Here the search is over 14 crystals that contain nitrogen for a density of 4.06 g/cm³, allowing 0.20 g/cm³. The calculations are done one at a time with MACE-MPA-0 in MACE. As a guide, the mean atomic mass of all candidates is listed here.

```
candidate           mean atomic mass (u)
Al5InN6 (Cm)                          28
YSc6InN8 (Pmm2)                       37
TaAgN2 (R-3m)                         79
In6P5N (P31m)                         71
ZrHfCN (P3m1)                         74
GaIn5As3N3 (Cm)                       76
Nb2W2C3N (Fmm2)                       75
Sc2InN3 (P4/mmm)                      41
Zr3NbN4 (Imma)                        53
TiNbCN (Pmm2)                         42
AlBAsN (Pmc2_1)                       32
ZrHfMo2N4 (P4/mmm)                    65
Al4InN5 (R-3m)                        29
In3AsN2 (I-4m2)                       75
```

Earlier results show that, for crystals that contain nitrogen, those with a higher mean atomic mass mostly have a higher density. The choice of candidates follows this.

First up is GaIn5As3N3, and its density is 5.99 g/cm³. Since the result is too high, I moved to a crystal with a lower mean atomic mass, namely ZrHfMo2N4 (65 u), which gives 9.58 g/cm³. For ZrHfMo2N4 the result moved away from the target, which shows that the mean atomic mass alone is not a reliable guide. Since the result is too high, I moved to a crystal with a lower mean atomic mass, namely Al4InN5 (29 u), which gives 5.22 g/cm³. The value is above the target. A crystal with a lower mean atomic mass is needed, so I took Al5InN6 (mean atomic mass of 28 u), and it gives 4.03 g/cm³. With this result the crystal counts as a match for 4.06 g/cm³, and no further candidates need to be checked.